In this example, the question is at which strain along [100] under uniaxial stress the uniaxial stress of LaGa2Ag3O6 (C2/m) reaches 1.14 GPa, within 0.20 GPa. To answer it, we run calculations with PET-OMat-S in UPET 0.3.1. You cannot pick any value you like here. Runs are possible at -2, -1, +1 and +2 %, and at no other settings.

The first calculation, at -1 %, gives -1.23 GPa.
So far the value is too low. Since more stretching needs more tensile stress, the next setting should lie on the side this points to, so we try +1 %. It gives 1.25 GPa.
This result is close enough to the target of 1.14 GPa, and the search stops here after two runs.